The aim is to find the pressure at which NiSb2O6 (P-31m) has a change in volume per atom of −2.4 % (within 0.2 %), using PET-OMat-S calculations carried out with UPET. At 1.5, 3, 4.5 and 6 GPa, and at no other setting, runs could be performed.

The search begins at 6 GPa, where the result is −4.5 %.

At the outermost setting the value already fell short of the target, which leaves settings on one side only. Of these, 3 GPa is run next, with a result of −2.4 %. The result meets the target of −2.4 % within the tolerance, which ends the search.